Among 11 films that contain ruthenium, we look for a surface energy of 3.007 J/m², within 0.060 J/m². One candidate at a time, PBE calculations in VASP 6.6.1 give the surface energy.

The table below lists the mean nearest-neighbour distance of each candidate from earlier calculations.

| candidate | crystal structure | film | mean nearest-neighbour distance (Å) |
|---|---|---|---|
| Ir2Ru(0001) | CdI2 type | 20.1 Å | 2.679 |
| RuAs2(100) | Pnnm | 11.0 Å | 2.419 |
| NiPdRuSi6(100) | I4mm | 7.8 Å | 2.370 |
| IrRu(110) | P4/mmm | 3.8 Å | 2.566 |
| Ti2RuRe(110) | Heusler | 4.4 Å | 2.542 |
| RuOsAs4(110) | P2/m | 5.3 Å | 2.431 |
| NiPtRu2(110) | P4mm | 7.6 Å | 2.539 |
| Al2CoPtRu2(110) | P4mm | 4.1 Å | 2.442 |
| TiTaRu2(100) | Pmma | 4.4 Å | 2.549 |
| Ni2Ru2SiGe(11-20) | P3m1 | 4.1 Å | 2.425 |
| PtRuSiGe(001) | P2_1 | 14.7 Å | 2.505 |

Earlier results for films that contain ruthenium show that those with a larger mean nearest-neighbour distance mostly have a higher surface energy. We use this to guide the choice.

1. First comes Ni2Ru2SiGe(11-20), with a result of 1.642 J/m².
2. The result is too low. Next comes IrRu(110), whose mean nearest-neighbour distance is larger at 2.566 Å, and it yields 2.994 J/m².

This crystal meets the target of 3.007 J/m², so the search ends after two runs.